Calculations with r2SCAN in the unnamed plane-wave code, made for one candidate at a time, are to find which of 10 crystals that contain phosphorus has a density of 3.92 g/cm³, within 0.09 g/cm³. The search can draw on the mean atomic mass of each candidate, already known and given in the table below.

```
candidate      structure  mean atomic mass (u)
Al3In3Sb2AsP3         P1                 69.73
AlGa3In2P6            Cm                 54.30
NaZnP             P4/nmm                 39.78
Y4PIO4              C2/m                 57.75
La5As4P             Immm                102.52
AlGa2AsP2           Imm2                 50.55
GaBP2                R3m                 35.62
Mo2P3              P-6m2                 56.96
SrHgPBr             Pmm2                 99.77
TaNbP2             P-6m2                 83.95
```

Among crystals that contain phosphorus, a higher mean atomic mass has mostly gone together with a higher density in earlier results, and the choice of candidates follows this trend.

The first candidate is NaZnP, whose density comes out as 3.55 g/cm³. This is too low, so a crystal with a higher mean atomic mass comes next: AlGa3In2P6, with a mean atomic mass of 54.30 u. It gives 4.05 g/cm³. The last two results, joined by a straight line, point to a mean atomic mass of about 50.52 u. The next candidate is AlGa2AsP2, whose mean atomic mass of 50.55 u comes closest, and it gives 3.97 g/cm³. It is thus the crystal that was looked for.